Calculations with PET-MAD-S 1.6 in UPET 0.3.1 are used to determine the pressure at which Lu (hcp) attains a mean nearest-neighbour distance of 3.3242 Å, to within 0.0090 Å. The search is confined to the settings 0, 2, 4 and 8 GPa, since these are the only ones at which a run can be made.

The search opens with a run at 4 GPa, which gives 3.3044 Å. It is known that pressure usually brings the atoms closer together. With the current value too low, this fixes the side on which the search must continue, and the run with 0 GPa returned 3.4009 Å.

The results at 0 GPa and 4 GPa enclose the target, and the run at 2 GPa, between these settings, gives 3.3490 Å. Between 2 GPa and 4 GPa there is no further setting to try, and neither of them brings the result within the tolerance of the target. The closest approach is that of 4 GPa, which gives 3.3044 Å. If the result varied linearly between the two, it would reach 3.3242 Å at about 3.1 GPa.

For reference, the table below lists every run discussed so far, arranged in the sequence in which each was made.

```
pressure (GPa)	mean nearest-neighbour distance (Å)
4	3.3044
0	3.4009
2	3.3490
```